The task is to find the biaxial strain in the (0001) plane that brings the band gap of CaH2O2 (P-3m1) to 3.73 eV within 0.02 eV. To this end, calculations were performed with PBEsol+D3(BJ) in PySCF. Prior to these calculations, the crystal structures had been relaxed with PBE+D3(BJ). The available settings are limited to 0, +1.5, +3 and +4.5 %, and calculations at intermediate values are not possible.

The initial run was made at +1.5 % and produced 3.99 eV. To determine the direction of change, given that the value is too high, a second run was made at +3 %. It produced 3.86 eV. On a straight-line estimate through the last two results, the target lies at about +4.5 %. The next run was therefore made at +4.5 %, the nearest possible setting, and gave 3.74 eV. This lies within the tolerance of the target, and the search is concluded after three runs.